I searched for the shear strain between [1-100] and [11-20] at which the mean nearest-neighbour distance of HfB2 (P6/mmm) is 2.025 Å, give or take 0.002 Å, using PBEsol in the unnamed plane-wave code. For the setting itself, the options are limited to 0, +1.5, +3 and +4.5 %.

I started at 0 %, which gave 2.036 Å.

After the first result came back too high at an end of the range, the search could only go one way. +1.5 % was next in line and returned 2.025 Å.

This lands close enough to the target of 2.025 Å, and the search ended after two runs.